Searching crystals of space group Pm that contain nitrogen for a target minimum direct gap

The search covers 11 crystals of space group Pm that contain nitrogen. The goal is a minimum direct gap of 2.146 eV, within 0.100 eV. One by one, candidates get a PBEsol calculation in Quantum ESPRESSO. The structures themselves were not relaxed here. That was done before, with PBE. We already know the mean atomic mass of all candidates. Here it is.

```
candidate,mean atomic mass (u)
SiGe5N8,35.9
Al2InBN4,29.5
HfSiGe3SnN8,46.8
AlGaIn2N4,47.8
SiGe3SnPbN8,48.9
Al2GaBN4,23.8
Y3AlGa3InN8,45.6
Al2GaInN4,36.8
Hf3Ge3N8,61.8
Si3Ge3N8,29.6
Y4Sc2GaInN8,46.4
```

The choice follows a trend seen in earlier results for crystals of space group Pm that contain nitrogen. In these crystals, the minimum direct gap mostly falls as the mean atomic mass rises. A higher mean atomic mass usually means a smaller minimum direct gap.

For Hf3Ge3N8, the first candidate, the minimum direct gap is 1.235 eV.

Too low. SiGe3SnPbN8 has a lower mean atomic mass, namely 48.9 u, so it comes next. It gives 0.618 eV.

This goes the wrong way. SiGe3SnPbN8 did not follow the trend, which shows that the mean atomic mass alone does not decide. We continue. To bring the value up, we need a lower mean atomic mass. Si3Ge3N8 has 29.6 u and gives 3.107 eV.

A linear estimate points to a mean atomic mass near 37.1 u. The nearest remaining candidate is Al2GaInN4, with 36.8 u. Its result is 1.520 eV.

Fitting a straight line to the last two results gives a mean atomic mass of about 34.0 u. So SiGe5N8 is next, at 35.9 u. Its result is 2.099 eV.

So the search has found its crystal. It took five runs.